The task is to find a biaxial strain in the (100) plane for MoSeS (C2/m). At that biaxial strain in the (100) plane, the density should be 6.133 g/cm³, within 0.020 g/cm³. Calculations with LDA in CP2K 2026.2 answer this. The settings at which a calculation may be performed are restricted to -2, -1, 0, +1 and +2 %.

The first result is 6.233 g/cm³. It comes from the run at 0 %.

So far the result was too high. It is known that stretching a crystal usually lowers its density. That pointed to +1 % as the next setting. The run gave 6.140 g/cm³.

The target is 6.133 g/cm³, and this is within the tolerance. We stop here.